The strain normal to the plane of NaLaTi2O6 (I-42m) should come to 0.787 %, within 0.200 %. I searched for the biaxial strain in the (100) plane that does this, using PBE in VASP. We can only run it at -2.4, -1.2, +1.2 and +2.4 %.

I began with a run at +1.2 %. It came out at −0.900 %. So far the value is too low. Since a crystal that is stretched in a plane usually gets thinner across it, the next setting should be −2.4 %. It gives 1.849 %.

A linear estimate from the last two runs puts the target near −1.0 %. I used −1.2 %, the closest setting available. The result was 0.914 %. This lies within the tolerance of the target. The search took three runs.